The aim is to find the pressure at which BP (zinc blende) has a band gap of 1.438 eV, within 0.007 eV. Each run is an r2SCAN calculation in VASP 6.6.1. A run can be set up at 0, 5, 10 and 20 GPa, but not at any other setting.

The search starts at 5 GPa. The result is 1.398 eV. Too low so far. To learn the direction, a second run is made at 20 GPa, giving 1.289 eV.

By a linear estimate from the last two runs, the target lies at about −0.5 GPa. The next run uses the nearest setting, 0 GPa, and gives 1.438 eV. This is within the tolerance, and the search ends after three runs.

All runs are collected here in the order they were carried out.

| pressure (GPa) | band gap (eV) |
|---|---|
| 5 | 1.398 |
| 20 | 1.289 |
| 0 | 1.438 |